Determination of the shear strain ε_xy yielding a specified energy above the undeformed crystal for BN (zinc blende)

For BN (zinc blende), the shear strain ε_xy that brings the energy above the undeformed crystal to 7.0 meV/atom within 0.7 meV/atom was sought through calculations with LDA in the unnamed code. Calculations can be performed only at the following settings: +0.29, +0.57, +0.86, +1.14, +1.43, +1.71 and +2 %.

A first run was made at +0.57 % and gave 1.1 meV/atom.

The result up to this point was too low. This, together with the fact that the energy rises as the crystal is deformed further, led to +1.43 % being calculated next, and 7.0 meV/atom was obtained.

With this, the target was reached to within the tolerance after two runs in total.